**Search over pressure for a set volume per atom in FeNi (P4/mmm)**

Calculations with SevenNet-l3i5, run in SevenNet 0.13.0, are used to find the pressure at which FeNi (P4/mmm) has a volume per atom of 10.709 Å³ to within 0.040 Å³. Only the following settings can be calculated: 0, 5, 10 and 15 GPa.

First run: 10.404 Å³ at 15 GPa. With the result too low and given that pressure lowers the volume per atom, the search moves to 5 GPa: 11.000 Å³. Drawing a straight line through the last two results gives about 9.9 GPa, so the next run is at 10 GPa, the nearest setting. It gives 10.724 Å³. This is within the tolerance, so the search ends.